Search over biaxial strain in the (001) plane for the minimum direct gap of Ti2N2O (Cc)

The aim is the biaxial strain in the (001) plane at which Ti2N2O (Cc) has a minimum direct gap of 1.456 eV, within 0.007 eV. Runs with PBE in VASP 6.6.1 are used to find it. The available settings are limited to -3.6, -2.4, -1.2 and 0 %.

The run at -1.2 % comes first and gives 1.498 eV. Too high, but the direction is not yet known, so the next run is at 0 %. It gives 1.457 eV. This is within the tolerance. The search ends after two runs.